The target is a band gap of 5.99 eV for Al2O3 (R-3c), within 0.20 eV. We calculate with PBE in VASP to locate the share of Al replaced by In that gives it. We take the crystal structures as relaxed with PBEsol and do not relax them again. Runs are available at 0, 25, 50, 75 and 100 % and at no other setting.

The first run, at 25 %, gives 3.72 eV. The first value falls below the target, and a single run leaves the direction open. A run at 50 % gives 2.52 eV. The last change takes the value away from the target, so we calculate at 0 %, on the other side, and get 6.00 eV. The value is close enough to the target, so the search concludes after three runs.